To find the biaxial strain in the (001) plane that gives LaPd2Si2 (I4/mmm) a mean nearest-neighbour distance of 2.6245 Å (within 0.0006 Å), we ran a series of PBE calculations in SIESTA. For this question, the choice is limited to -0.75, 0, +0.75 and +1.5 %, since those are the only settings at which runs are possible.

A first calculation at 0 % returns 2.6303 Å. The current value is too high, and stretching a crystal usually moves its atoms apart. This points to -0.75 % as the next setting. The run gives 2.6246 Å. That meets the target within the tolerance, which ends the search after two runs.